At which biaxial strain in the (001) plane does the in-plane stress of ScGe2SbTe2 (P4mm) reach 1.22 GPa, within 0.10 GPa? This section answers the question with PBEsol calculations in VASP 6.6.1. Calculations are available at -1, -0.5, +0.5 and +1 % and at no other settings.

A first calculation at -1 % yields -1.24 GPa.
To correct a value that is too low, we use the fact that more stretching needs more tensile stress. This leads to +0.5 %, and the run gives 0.60 GPa.
If we draw a straight line through the last two results, it meets the target at roughly +1.01 %. We use the closest setting, +1 %, and obtain 1.16 GPa.
This meets the tolerance, and the search finishes.